# Tuning the density of BAs (zinc blende) through the biaxial strain in the (111) plane

This search looks for the biaxial strain in the (111) plane that gives BAs (zinc blende) a density of 5.004 g/cm³, within 0.020 g/cm³. Each run is a calculation with PBEsol in GPAW 26.7.0. Runs were possible at a fixed set of values, namely -2.4, -1.2, 0, +1.2 and +2.4 %.

The search begins at 0 %, which gives 5.232 g/cm³. So far the value is too high. Physics tells us that stretching a crystal usually lowers its density. That points the search toward +2.4 %. The run there gives 5.018 g/cm³. It lies within the tolerance of the target. No further run is needed.